The strain along [001] under uniaxial stress at which ZnBeS2 (P-4m2) reaches a given minimum direct gap

The task here is to find the strain along [001] under uniaxial stress at which the minimum direct gap of ZnBeS2 (P-4m2) comes to 3.505 eV, within 0.006 eV. We answer it by calculation with SCAN in GPAW 26.7.0. We are restricted to the settings -3.6, -2.4, -1.2 and 0 %, since these are the only ones for which calculations can be run.

We begin at 0 % and obtain 3.622 eV.

The first run used a setting at one end of the available range, and its value came out too high. Only the settings on one side of it therefore remain, and the next is −2.4 %, which gives 3.543 eV.

Drawing a straight line through the last two results, we expect the target at about −3.6 %. The closest setting we can use is −3.6 %. It gives 3.507 eV.

That is within the tolerance, and the search stops here.